### Shear strain between [010] and [001] required for a target band gap in Ge2Sn2Te3Se (Cm)

We want to find the shear strain between [010] and [001] that brings the band gap of Ge2Sn2Te3Se (Cm) to 0.261 eV, within 0.005 eV. The band gap is calculated with LDA, using PySCF. Before these calculations, the structures were relaxed with r2SCAN. Only the settings 0, +1.5, +3 and +4.5 % can be used for the calculations.

A first run at 0 % gives 0.367 eV. The starting setting sat at the edge of what is available, and the value it produced is too high. That leaves only settings on one side. Running +1.5 % next gives 0.364 eV.

The result moved toward the target but did not reach it. Continuing in the same direction, the run at +3 % gives 0.358 eV. The last step went the right way but not far enough, so the next run is at +4.5 %, further on. It gives 0.262 eV. This meets the tolerance, and no further runs are needed.